## Searching crystals of two elements for a target transverse speed of sound

To find a transverse speed of sound of 1.0 km/s within 0.1 km/s among 11 crystals of two elements, the candidates are calculated one by one with r2SCAN+D3(BJ) in VASP 6.6.1. For all candidates, the mean atomic mass is already available, as listed below.

```
candidate     structure  mean atomic mass (u)
Sr2Si      antifluorite                  67.8
In2Au      antifluorite                 142.2
SrTe          rock salt                 107.6
SnC         zinc blende                  65.4
LiI            wurtzite                  66.9
Al2Au      antifluorite                  83.6
RuS2               Pa-3                  55.1
CuTe          rock salt                  95.6
Ga2Au      antifluorite                 112.1
Mg3P2             P-3m1                  27.0
SrH2           fluorite                  29.9
```

Among crystals of two elements, a higher mean atomic mass mostly goes with a smaller value of transverse speed of sound, according to earlier results. The search makes use of this. The first candidate is Sr2Si, with a transverse speed of sound of 2.6 km/s. To bring the value down, the next candidate is Ga2Au, with a higher mean atomic mass of 112.1 u. Its result is 1.0 km/s. This crystal matches the target 1.0 km/s, so the search stops here after two runs.